### Finding the biaxial strain in the (0001) plane that gives BaSr2P2O8 (R-3m) the wanted volume per atom

I wanted to find the biaxial strain in the (0001) plane at which BaSr2P2O8 (R-3m) had a volume per atom of 14.0 Å³, to within 0.1 Å³, and ran SevenNet-l3i5+D3(BJ) calculations in SevenNet to find it. The calculations could only be run at 0, +1.5, +3 and +4.5 %.

I started at 0 %, which gave 13.4 Å³.
The result so far was too low, and stretching a crystal usually gives it more volume. That pointed to +3 % as the next setting, which gave 14.0 Å³.
Since that was close enough to 14.0 Å³, no further runs were needed.